For Co3PtSi2Ge2 (Pm), the pressure that gives a volume per atom of 12.63 Å³, within 0.04 Å³, is sought here with r2SCAN in VASP. The accessible settings are limited to 0, 3, 6 and 12 GPa, and no intermediate values can be run.

The first run, at 0 GPa, gives 13.04 Å³.

Physically, pressure lowers the volume per atom. The value so far being too high, the next run uses 6 GPa and produces 12.65 Å³. The target of 12.63 Å³ is met at 6 GPa, with 12.65 Å³, after two runs.